The mean nearest-neighbour distance of BiSbTeSe2 (single layer) is to be brought to 2.9437 Å, within 0.0010 Å. The required biaxial strain in its plane is found by runs with PBE, done in VASP. The runs are limited to 0, +1, +2 and +3 %.

At 0 %, a first value of 2.9253 Å is obtained. +1 % is chosen next. The reason is that the current value is too low and stretching a crystal usually moves its atoms apart. The run at +1 % gives 2.9347 Å. By a linear estimate, about +2.0 % is needed. This is rounded to +2 %. There, 2.9443 Å is obtained. The result is close enough to 2.9437 Å, and the search is complete.